Screening crystals that contain gallium by their shear modulus

Our goal is a shear modulus of 42.98 GPa, within 2.00 GPa, and the candidates are 14 crystals that contain gallium. Each is calculated separately with PBEsol using VASP 6.6.1. The table below lists, for each candidate, the volume per atom obtained in earlier calculations.

| candidate | structure | volume per atom (Å³) |
|---|---|---|
| Al2GaSbAs2 | Imm2 | 24.77 |
| AlGaInP3 | Cm | 21.83 |
| MgGa2O4 | spinel | 10.45 |
| Al2GaP3 | Imm2 | 20.35 |
| Ti3GaN2 | P6_3/mmc | 11.56 |
| LiGa2Ni | Heusler | 12.37 |
| Ga2BSb3 | P3m1 | 24.88 |
| GaCd2AgSe2S2 | Fmm2 | 24.45 |
| AlGa3InAs5 | Imm2 | 23.79 |
| GaInCdSe4 | P222 | 26.85 |
| Ga6As5N | P31m | 20.31 |
| Ga2AgAsS2 | I-4m2 | 21.62 |
| Ga2In3As5 | Imm2 | 25.91 |
| AlGa2P2N | Cm | 16.74 |

For crystals that contain gallium, earlier results suggest that the volume per atom and the shear modulus tend to move in opposite directions: a larger volume per atom mostly comes with a lower shear modulus. This guides the choice of candidates.

1. We start with Al2GaSbAs2, for which the calculation gives 36.43 GPa.
2. Since the value lies below the target, we turn to a crystal with a smaller volume per atom, namely AlGa3InAs5 with 23.79 Å³, and obtain 37.90 GPa.
3. That result is too low, so a crystal with a smaller volume per atom comes next: AlGaInP3, whose volume per atom is 21.83 Å³. It gives 42.55 GPa.

AlGaInP3 meets the target with 42.55 GPa, after three runs in all.